The aim is the share of Si replaced by Ge that brings the lattice parameter a of Co2PdPtSi4 (Pm) to 5.39 Å, within 0.01 Å. Calculations with PBE in the unnamed plane-wave code answer this. Calculations are available only at 0, 25, 50, 75 and 100 %.

Starting at 0 %, the result is 5.30 Å. The value from the first run, made at an extreme setting, is below the target. The search therefore moves to the settings on one side, starting with 50 %, which gives 5.38 Å. This is within tolerance of the target, and the search ends.